A crystal with a set transverse speed of sound among crystals of four elements

Looking among 15 crystals of four elements for a transverse speed of sound of 2.30 km/s within 0.09 km/s. Transverse speed of sound is calculated for one candidate at a time, with SevenNet-0 in SevenNet. Mean atomic mass is known for all candidates and listed here:

| candidate | mean atomic mass (u) |
|---|---|
| Co2NiPtSi4 (Pm) | 60.50 |
| LiMgAlF6 (P-31c) | 19.14 |
| MnFeCo2Pt4 (Pmm2) | 126.12 |
| ZrHf4W3C8 (Cm) | 90.80 |
| CaHfO2F2 (R3m) | 48.09 |
| YSc3InN5 (R3m) | 40.86 |
| AlInCu2O4 (R-3m) | 41.61 |
| Sr4Hf3NbO12 (P-1) | 58.54 |
| Zr2VCN2 (P-3m1) | 45.57 |
| AlFeBi2O6 (R3) | 59.68 |
| HfZn3AlGa2 (C2/m) | 77.29 |
| Zn2GaAgS4 (I-42m) | 54.57 |
| HfTiSO (P3m1) | 68.60 |
| HfGe2SnO8 (Cmmm) | 47.54 |
| TaCo3Ru3Mo (P-4m2) | 94.61 |

Earlier results for crystals of four elements show that those with a higher mean atomic mass mostly have a lower transverse speed of sound. This guides the choice.

The first candidate, AlFeBi2O6, gives 2.52 km/s. This is too high, so a crystal with a higher mean atomic mass is taken next: HfTiSO, whose mean atomic mass is 68.60 u. It gives 2.38 km/s. This crystal meets the target of 2.30 km/s within tolerance. Search ends.